**Finding the pressure at which GaInAsP (Pmm2) has the desired minimum direct gap**

Calculations with r2SCAN, run in VASP, are used to find the pressure that gives GaInAsP (Pmm2) a minimum direct gap of 0.779 eV within 0.008 eV. Calculations are possible at 0, 0.5, 1 and 2 GPa and at no other settings.

Starting at 0 GPa, the result is 0.720 eV.

The first value, obtained at the extreme setting, falls short of the target. Only one side is left open, and the next run, with 0.5 GPa, gives 0.762 eV.

Moving in the same direction, the next run is made at 1 GPa, since the last step fell short. The result is 0.802 eV.

Result: no setting found. The target (0.779 eV) lies between the values from 0.5 GPa and 1 GPa, two neighbouring settings, and both miss the tolerance. The closest value is 0.762 eV, from 0.5 GPa. A linear estimate between them gives about 0.71 GPa.